Which of 12 crystals of three elements has a maximum zone-centre phonon frequency without LO shift of 370.05 cm⁻¹, within 10.00 cm⁻¹? Candidates are calculated one after another with PBE+D3(BJ) in VASP.

The mean nearest-neighbour distance of each candidate is known from earlier calculations and is listed below.

| candidate | mean nearest-neighbour distance (Å) |
|---|---|
| Al3SbAs2 (I-4m2) | 2.50 |
| LiGaSe2 (P-6m2) | 2.44 |
| Ga2TeSe (P-6m2) | 2.51 |
| NbSbS4 (P-6m2) | 2.56 |
| Bi2Te2S (R3m) | 2.97 |
| HfPtSe4 (P2/m) | 2.57 |
| GaAlP2 (P-4m2) | 2.36 |
| B4PN3 (P-6m2) | 1.57 |
| GaIn3Se4 (P3m1) | 2.62 |
| Au2ICl (P4mm) | 2.82 |
| In2SeS (R3m) | 2.60 |
| ZnCd2Cl6 (C2/m) | 2.55 |

For crystals of three elements, earlier calculations indicate that the maximum zone-centre phonon frequency without LO shift is mostly lower where the mean nearest-neighbour distance is larger. Candidates are selected with this in mind.

1. The first candidate is Ga2TeSe, with a maximum zone-centre phonon frequency without LO shift of 293.71 cm⁻¹.
2. Since the value is too low, Al3SbAs2 is calculated next for its smaller mean nearest-neighbour distance of 2.50 Å. The result is 370.34 cm⁻¹.

This matches 370.05 cm⁻¹ within the tolerance, so the search is concluded with this crystal.